## Searching among films that contain sulfur for a given ionisation energy

Which of 9 films that contain sulfur reaches an ionisation energy of 5.170 eV, within 0.080 eV? To answer this, the ionisation energy is calculated with HSE06@PBE in GPAW 26.7.0, one candidate after another. Before these calculations were carried out, the crystal structures had been relaxed with a different method, PBE. Earlier calculations have already provided the band gap for every candidate, and these values are collected below.

```
candidate	crystal structure	film	band gap (eV)
Zn3Te2S(010)	Cm	18.9 Å	1.92
BaSeS(010)	Cc	9.8 Å	2.18
Pb4TeS3(100)	C2/m	21.3 Å	1.15
NaSbSeS(11-20)	R3m	6.1 Å	1.31
CdZnS2(11-20)	P3m1	4.0 Å	3.66
SnS2(001)	Fd-3m	5.3 Å	2.08
BeCd2Se2S(010)	Imm2	12.3 Å	2.19
SiS2(110)	–	10 Å, S at the surface	3.57
PtSiS(001)	P2_13	11.7 Å	1.15
```

For films that contain sulfur, earlier results indicate that a larger band gap mostly comes with a higher ionisation energy. This relation is used to direct the search. The search opens with Zn3Te2S(010), for which the ionisation energy comes to 5.630 eV. The result lies above the target, so the next candidate should have a smaller band gap. This is NaSbSeS(11-20), whose band gap is 1.31 eV, and it yields 5.148 eV. It follows that this is the crystal being looked for, found after two runs.